The task is to find the biaxial strain in the (001) plane that brings the mean nearest-neighbour distance of MgZnTe2 (P-4m2) to 2.6771 Å, within 0.0006 Å, using PET-OMAD-S in UPET. Here the choice is fixed in advance: a run is possible at -0.5, 0, +0.5 and +1 % and at no other setting.

The first run, at 0 %, gives 2.6806 Å. Here is the reasoning. The value is too high, and stretching a crystal usually moves its atoms apart. Following that, we pick -0.5 % and get 2.6769 Å. That is within the tolerance, so we stop.